At which pressure does the width of the top valence band of CdI2 (CdI2 type) reach 1.89 eV, within 0.06 eV? We answer this with PBEsol calculations in the unnamed code. The choice is restricted to the settings -1, 0, 0.3, 0.7, 1.5, 3, 5 and 10 GPa, since runs are possible at these values only.

At 0 GPa, the starting point, the result is 1.54 eV.

This is too low, and a single run does not show which way to go, so a second run follows at 3 GPa. It gives 2.08 eV.

From a linear estimate based on the last two runs, the target lies at about 1.94 GPa. Running at 1.5 GPa, the nearest available setting, yields 1.85 eV.

This meets the tolerance, and the search ends here, having taken three runs in total.